The question is which of 11 crystals that contain oxygen has a mean nearest-neighbour distance of 2.044 Å, within 0.010 Å. The mean nearest-neighbour distance is calculated with LDA in VASP, one candidate at a time.

The mean atomic mass of each candidate is already known and is listed below.

| candidate | mean atomic mass (u) |
|---|---|
| Sr2ZnWO6 (P2_1/c) | 52 |
| TiPb2O4 (I4/mmm) | 75 |
| HfMoCO (P3m1) | 76 |
| SrCaTi2O6 (P4/mmm) | 32 |
| MnMoO4 (Cmmm) | 36 |
| HfTiFe2O6 (R3) | 43 |
| ZrTiO4 (Pc) | 34 |
| BeO (P4_2/mnm) | 13 |
| BaSrHf2O6 (Amm2) | 68 |
| Na2CdSe2O6 (R-3m) | 37 |
| VWO4 (Cmmm) | 50 |

Earlier results for crystals that contain oxygen show that those with a higher mean atomic mass mostly have a larger mean nearest-neighbour distance. I used this to choose the candidates. I started with VWO4. Its mean nearest-neighbour distance comes out as 1.917 Å. Too low. I moved to a higher mean atomic mass with BaSrHf2O6 (68 u), which gives 2.205 Å. The linear estimate from the last two results is a mean atomic mass of about 58 u. The closest remaining candidate is Sr2ZnWO6, at 52 u, giving 2.043 Å. This crystal is the one being sought, so the search ends after three runs.